I wanted to find out which of 11 crystals of space group C2/m had a shear modulus of 16.5 GPa, within 3.0 GPa. The candidates were calculated one at a time with MACE-MPA-0+D3(BJ) in MACE 0.3.16.

Before the search, the volume per atom of each candidate was collected from earlier calculations:

| candidate | volume per atom (Å³) |
|---|---|
| Ga2Se2S3 | 22.674 |
| TaPb2BiO6 | 15.178 |
| MgZn6O7 | 9.875 |
| Bi4AsTe4Cl | 31.663 |
| Sc2AlAg3O6 | 12.897 |
| YSc2In3N6 | 12.513 |
| NaSc2AgO4 | 12.237 |
| AlGaSe3 | 22.097 |
| LiBiBr4 | 29.858 |
| AlGaS3 | 18.782 |
| CaMg2I6 | 35.803 |

Since earlier results for crystals of space group C2/m mostly paired a larger volume per atom with a lower shear modulus, this was used to decide which candidate to try. The first candidate was NaSc2AgO4, with a calculated shear modulus of 44.5 GPa. This was too high, so a crystal with a larger volume per atom was chosen next: AlGaSe3, whose volume per atom was 22.097 Å³. It gave 26.2 GPa. A straight line through the last two results put the target at a volume per atom of about 27.323 Å³. Of the remaining candidates, LiBiBr4 came closest, with 29.858 Å³, and it gave 7.1 GPa. To bring the value up, a candidate with a smaller volume per atom was needed. The choice was Ga2Se2S3, at 22.674 Å³, and its result was 15.1 GPa. Since this was close enough to 16.5 GPa, this crystal was the one looked for and the search ended after four runs.